Goal: which of 14 crystals of space group P4/mmm that contain oxygen has a volume per atom of 11.364 Å³, within 0.200 Å³? Volume per atom calculated one candidate at a time, with PBEsol in the unnamed plane-wave code.

Known mean atomic mass for each candidate:

<table>
<tr><th>candidate</th><th>mean atomic mass (u)</th></tr>
<tr><td>Sr3Ru2SnO9</td><td>48.5</td></tr>
<tr><td>BaTiS2O</td><td>53.1</td></tr>
<tr><td>Ca2TiNbO6</td><td>31.7</td></tr>
<tr><td>La2GaFeO6</td><td>49.9</td></tr>
<tr><td>Zn3CdO4</td><td>46.6</td></tr>
<tr><td>Ca2TiSnO6</td><td>34.3</td></tr>
<tr><td>Ba2ZrPbO6</td><td>66.9</td></tr>
<tr><td>Mg5ZnO6</td><td>23.6</td></tr>
<tr><td>BaSn2PbO6</td><td>67.8</td></tr>
<tr><td>MgZrAl2O6</td><td>26.5</td></tr>
<tr><td>Ca2TiFeO6</td><td>28.0</td></tr>
<tr><td>SrCaZr2O6</td><td>40.6</td></tr>
<tr><td>BaHfTi2O6</td><td>50.8</td></tr>
<tr><td>SrLiO2</td><td>31.6</td></tr>
</table>

Among crystals of space group P4/mmm that contain oxygen, earlier results link a higher mean atomic mass to a larger volume per atom in most cases. The choice follows this.

Began with BaHfTi2O6, which gives 11.634 Å³. The value is too high. With a lower mean atomic mass of 49.9 u, La2GaFeO6 is next and gives 11.253 Å³. This crystal is the one we wanted. Search done after two runs.